## Searching films that contain antimony for a target ionisation energy

This record follows a search through 13 films that contain antimony for an ionisation energy of 5.08 eV, within 0.05 eV. Each candidate is calculated in turn with PBEsol, using Quantum ESPRESSO. The table below lists the band gap of each candidate, taken from earlier calculations.

\begin{tabular}{lrrr}
\hline
candidate & crystal structure & film & band gap (eV) \\
\hline
AlIn2SbAs2(010) & Imm2 & 8.7 Å & 0.671 \\
Ga2SbP(11-20) & P3m1 & 4.1 Å & 1.499 \\
Ga3SbP2(11-20) & P3m1 & 4.0 Å & 1.549 \\
NaSbO3(100) & Pnma & 5.5 Å & 1.257 \\
Al2B2SbAs3(010) & Cm & 3.7 Å & 1.262 \\
Ga5SbAs4(11-20) & R3m & 8.1 Å & 0.814 \\
Ga2InSb3(100) & Imm2 & 4.4 Å & 0.952 \\
CaZn2Sb2(11-20) & P-3m1 & 8.8 Å & 0.716 \\
Sb4Te3Se3(010) & C2/m & 4.1 Å & 1.289 \\
AlSb(11-20) & wurtzite & 8.7 Å & 1.226 \\
CaZn2SbAs(11-20) & P3m1 & 8.5 Å & 0.742 \\
Al2Ga2SbAs3(11-20) & R3m & 8.2 Å & 0.829 \\
Al2Ga4BiSbP4(11-20) & – & 8 Å, Bi at the surface & 0.801 \\
\hline
\end{tabular}

In earlier results for films that contain antimony, the ionisation energy was mostly higher when the band gap was larger. The next candidate is chosen with this in mind.

Starting with AlIn2SbAs2(010), we obtain 4.70 eV.

Too low. Moving to a larger band gap, the search takes Ga2InSb3(100), at 0.952 eV, which returns 4.82 eV.

The value lies below the target. The next candidate, AlSb(11-20), has a larger band gap of 1.226 eV and yields 5.09 eV.

This crystal meets the target of 5.08 eV, and the search stops after three runs.